Among 15 crystals that contain magnesium, we are looking for a band gap of 11.40 eV, within 0.20 eV, calculating one candidate after another with G0W0@PBEsol in VASP. For the geometry, we relied on structures relaxed earlier with r2SCAN.

Each candidate's mean atomic mass is known in advance, and the list is below.

```
candidate      structure  mean atomic mass (u)
CaMgSe2           P4/mmm                 55.58
MgHgSe2           P6_3mc                 95.71
MgSe           NiAs type                 51.64
MgHfIn2O6          P-3m1                 52.84
Mg4AsCl5           P-62m                 34.94
Mg3Sb2             P-3m1                 63.29
Mg4BeCdTe6            Cm                 82.02
MgSe         zinc blende                 51.64
Mg3CdO4            P-4m2                 31.17
MgAuSb      half-Heusler                114.35
MgF2            P4_2/mnm                 20.77
Mg2HgPbSe4          P3m1                 96.54
MgS            rock salt                 28.18
MgZn2CdO4             Pm                 41.43
MgZn3O4             P3m1                 35.56
```

For crystals that contain magnesium, past results suggest that a smaller band gap usually comes with a higher mean atomic mass. We pick candidates with that in mind.

Our first calculation, for Mg4BeCdTe6, gives 3.21 eV.

The result is below the target, so the next pick has a lower mean atomic mass. That is MgF2, with 20.77 u, and it gives 11.43 eV.

This is the one we were looking for, found after two runs.